A hunt through crystals that contain sodium for a given formation energy

Candidate by candidate, r2SCAN calculations in the unnamed plane-wave code test 11 crystals that contain sodium for a formation energy within 0.07 eV/atom of -1.19 eV/atom.

Each candidate's mean nearest-neighbour distance comes from earlier calculations and appears in the table below.

```
candidate	mean nearest-neighbour distance (Å)
Na2CuAgI4 (P-42m)	2.767
Na2PbO2 (P2_12_12_1)	2.213
Na2LiRh3O6 (C2/m)	2.117
NaLiTeSe (P3m1)	2.822
NaBiO3 (R-3c)	2.137
Na2HfZnO4 (C2/m)	2.171
Na3CrCl6 (P-31c)	2.486
NaMoSO (R3m)	2.280
NaMgGe (P4/nmm)	2.887
Na3N (ReO3 type)	2.354
Na2BeSnS4 (I-4)	2.323
```

Earlier data on crystals that contain sodium suggest that the mean nearest-neighbour distance and the formation energy rise together: a larger mean nearest-neighbour distance mostly comes with a higher formation energy. The choice of candidates follows this.

For Na3N, the first candidate, the calculation returns 0.20 eV/atom. That is too high, so we pick a crystal with a smaller mean nearest-neighbour distance: Na2LiRh3O6, with 2.117 Å. It gives -1.36 eV/atom. Drawing a straight line through the latest two points, we expect the target at a mean nearest-neighbour distance of about 2.143 Å. NaBiO3, with 2.137 Å, is the nearest choice and returns -1.22 eV/atom. This is the crystal the search is after, found after three runs.